For HfSiSnO6 (P2), we look for the strain along [010] under uniaxial stress at which the volume per atom comes to 19.924 Å³, allowing a deviation of 0.005 Å³. Each run uses PET-OMAD-S in UPET 0.3.1. Calculations are available only at the following settings: -3, -1.5, 0, +1.5 and +3 %.

A first calculation at -3 % returns 19.848 Å³.

So far the result is too low. We know that stretching a crystal usually gives it more volume. Following that, the next run uses 0 % and yields 19.923 Å³.

This is within the tolerance, so the search ends.